Searching over the strain along [010] under uniaxial stress for a chosen density of states near the Fermi level of TiAl2CoNi2 (Amm2)

Here the goal is a density of states near the Fermi level of 0.619 states/eV per atom for TiAl2CoNi2 (Amm2), within 0.005 states/eV per atom, and the setting to vary is strain along [010] under uniaxial stress. All runs use r2SCAN in GPAW. Runs were only possible at -1.6, -0.8, 0, +0.8 and +1.6 %, so the answer is limited to those points.

Starting at 0 %, the result is 0.596 states/eV per atom. To see which way to go from a value that is too low, a second run at −0.8 % is needed. It gives 0.576 states/eV per atom. Based on a straight line through the previous two runs, about +0.92 % should do it. Running at +0.8 %, the nearest option, gives 0.622 states/eV per atom. Close enough: the result is within tolerance, and three runs were needed in total.